**On the strain along [010] under uniaxial stress required for a given transverse strain of RuAs2 (Pnnm)**

This problem asks for the strain along [010] under uniaxial stress that brings the transverse strain of RuAs2 (Pnnm) to 0.27 %, within 0.03 %. Each run is an r2SCAN calculation in the unnamed plane-wave code. A run may be performed at each of the settings -1.5, -0.75, +0.75 and +1.5 %, but at no other setting.

Starting at -0.75 %, the calculation gives 0.13 %.

It is known that a crystal that is stretched in one direction usually shrinks across it. As the value so far is too low, the next setting lies on the side this indicates, and the run at -1.5 % gives 0.26 %.

The target is thus met within the tolerance, and the search concludes after two runs.